We ask at which biaxial strain in the (10-10) plane the volume per atom of La2Al3Ga3Pd4 (P6/mmm) reaches 19.014 Å³, within 0.030 Å³, and answer this with calculations using PET-OMat-S in UPET 0.3.1. Only the settings -1, 0, +1 and +2 % enter the calculations, so the answer must come from among them.

The first run, at +2 %, gives 19.213 Å³. The search now has a value that is too high. Because stretching a crystal usually gives it more volume, it turns to +1 %, and this run produces 19.001 Å³. This meets the target of 19.014 Å³ within the tolerance, so no further runs are needed. An interpolation between the runs locates exactly 19.014 Å³ near +1.06 %.